Calculations with PBE in GPAW, carried out for one candidate at a time, are used to find which of 10 crystals that contain chromium has a maximum atomic spin moment of 2.69 μB within 0.04 μB.

Earlier calculations give the mean nearest-neighbour distance of each candidate, as listed in the following table.

```
candidate     structure  mean nearest-neighbour distance (Å)
CrGa8W             C2/m                                 2.67
Cr5NiTe6          P-3m1                                 2.79
ZnCr2Se4         spinel                                 2.50
CrAl3        Cu3Au type                                 2.76
HfNbCrN3           I4mm                                 2.08
Sr2CrO4          I4/mmm                                 2.11
HfCrCN              R3m                                 2.16
CrAgSeS             R3m                                 2.45
CsCrP2Se7            C2                                 2.40
Ta2NbV2CrC4          Pm                                 2.08
```

For crystals that contain chromium, previous results show a larger maximum atomic spin moment in most cases where the mean nearest-neighbour distance is larger. This relation directs the search.

The initial calculation, for HfCrCN, yields 2.28 μB. This is too low, so a crystal with a larger mean nearest-neighbour distance is taken next: CsCrP2Se7, whose mean nearest-neighbour distance is 2.40 Å. It gives 2.68 μB. The result matches the target of 2.69 μB within the tolerance, so this is the crystal that was looked for.